Crystals that contain manganese screened for a given mean nearest-neighbour distance

Calculations with PET-OMat-S in UPET were made, one candidate at a time, to find which of 10 crystals that contain manganese had a mean nearest-neighbour distance of 2.6031 Å within 0.0400 Å. The table below lists the known mean atomic mass of each candidate.

| candidate | mean atomic mass (u) |
|---|---|
| MnSnSb2O8 (C2/m) | 45 |
| Mg3Mn (Cu3Au type) | 32 |
| MgMnC2O6 (R-3) | 20 |
| La2MnSnO6 (C2/m) | 55 |
| MnO (rock salt) | 35 |
| NbMnGa2 (Pmn2_1) | 72 |
| Mg3MnO4 (C2/m) | 24 |
| MnO2 (P4_2/mnm) | 29 |
| MnIn4Cu (I422) | 96 |
| K3Mn2Cl7 (I4/mmm) | 40 |

The candidates were ordered using earlier results for crystals that contain manganese: in those, a higher mean atomic mass mostly meant a larger mean nearest-neighbour distance.

First, Mg3Mn was calculated: 3.0344 Å. The value was above the target. A lower mean atomic mass was needed, and MgMnC2O6, at 20 u, gave 1.4743 Å. From the last two results, a linear estimate placed the target near a mean atomic mass of 29 u. The candidate closest to this, MnO2 with 29 u, gave 1.9153 Å. Search stopped after three runs. The results and the guiding rule placed the mean atomic mass of the wanted crystal between 29 u and 32 u. No candidate left untried had a mean atomic mass in that interval. Closest result: Mg3Mn, with 3.0344 Å.